We searched 8 crystals of the CdI2 type for one with an elastic constant C11 of 87 GPa (within 10 GPa). Candidates were calculated one after another with PET-MAD-S 1.6 in UPET 0.3.1. The volume per atom of each candidate was already known from earlier calculations and is listed below.

```
candidate  volume per atom (Å³)
Al2Pb                      21.9
Cu2Ir                      12.7
Ta2C                       13.8
Al2In                      19.2
Nb2C                       14.2
Al2Sn                      19.9
Mg2Pb                      25.0
V2C                        10.7
```

Earlier results had shown that, for crystals of the CdI2 type, the volume per atom and elastic constant C11 mostly move in opposite directions, a larger volume per atom going with a lower elastic constant C11. This informed the choice.

1. The search began with Al2Pb. Its elastic constant C11 was 65 GPa.
2. Since the result was too low, we chose Al2Sn, with a smaller volume per atom (19.9 Å³). Its result was 77 GPa.

It was within the tolerance, so this crystal was the one sought and the search stopped.